Adjusting strain along [010] under uniaxial stress to reach a target transverse strain in Mg3ZnCd2Se3S3 (Cm)

Calculations with PBE in SIESTA 5.4.2 are used to find at which strain along [010] under uniaxial stress the transverse strain of Mg3ZnCd2Se3S3 (Cm) equals 1.0 %, within 0.1 %. Calculations are available only at -3, -1.5, +1.5 and +3 %.

The calculation at +1.5 %, the first in the series, gives -0.5 %. So far the value is too low. It is known that a crystal that is stretched in one direction usually shrinks across it, and this points to -1.5 % as the next setting. The calculation there gives 0.5 %. On a straight line through the last two runs, the target falls at roughly -3.0 %. The next run is therefore at -3 %, which gives 1.0 %. The result is within the tolerance, and with that the search is complete after three runs.

The following table gives every run mentioned above, listed in the order they were made.

```
strain (%)  transverse strain (%)
1.5                          -0.5
-1.5                          0.5
-3                            1.0
```